### Which of the crystals of space group P4/mmm that contain selenium reaches the wanted elastic constant C12

The goal is to find, among 10 crystals of space group P4/mmm that contain selenium, one with an elastic constant C12 of 50.3 GPa ± 1.0 GPa. Each candidate is calculated with PET-MAD-S 1.6 in UPET.

For each candidate, the formation energy is already known from previous calculations:

```
candidate    formation energy (eV/atom)
HgSnTeSe                          -0.23
SrLi4Se2Cl2                       -1.77
HgPbSe2                           -0.37
Hf2SeSCl4                         -1.67
Li4PbSe2I2                        -1.19
CaGe3Se2S2                        -0.69
SrLi4Se2Br2                       -1.70
CdSnTeSe                          -0.42
CaPb3Se2S2                        -1.10
ZnSnTeSe                          -0.31
```

Earlier results for crystals of space group P4/mmm that contain selenium show that those with a higher formation energy mostly have a higher elastic constant C12. This guides the choice of the next candidate.

First, SrLi4Se2Br2 is calculated, giving an elastic constant C12 of 16.5 GPa. Below the target, so the search turns to a higher formation energy. HgPbSe2, at -0.37 eV/atom, yields 45.6 GPa. Since the value is too low, we choose HgSnTeSe, whose formation energy is higher at -0.23 eV/atom. The result is 49.7 GPa. It is the crystal that was looked for, found after three runs.